We search 12 crystals that contain zinc for a shear modulus of 13.94 GPa, within 1.00 GPa. Each candidate is calculated in turn with SevenNet-l3i5 in SevenNet. For each candidate, the formation energy is known from earlier work. The table collects these results.

```
candidate          formation energy (eV/atom)
CaZn3O4 (P3m1)                          -1.73
MgZn6CdO8 (Cm)                          -1.52
ZnHgPb6S8 (P2/m)                        -0.47
Mg3ZnSe4 (Pm-3m)                        -1.01
ZnCd5Se5S (Pm)                          -0.63
Zn2Cd2SeS3 (Cm)                         -0.69
MgZn2CuO4 (P3m1)                        -1.46
MgZn4HgO6 (Cm)                          -1.39
ZnO (zinc blende)                       -1.43
Zn4TeSeS2 (P-4m2)                       -0.67
Zn3Cd2Se2S3 (R3m)                       -0.70
Mg3ZnS4 (Pm-3m)                         -1.19
```

In earlier results for crystals that contain zinc, the formation energy and the shear modulus mostly move in opposite directions. A higher formation energy thus points to a lower shear modulus. This guides the choice.

1. For Mg3ZnS4, the first candidate, the shear modulus is 40.10 GPa.
2. This is too high. So a crystal with a higher formation energy is next: ZnCd5Se5S, with a formation energy of -0.63 eV/atom. It gives 15.19 GPa.
3. This lies above the target. We therefore try ZnHgPb6S8, whose formation energy is higher, at -0.47 eV/atom. Its result is 14.27 GPa.

This is the crystal that was looked for. The search took three runs.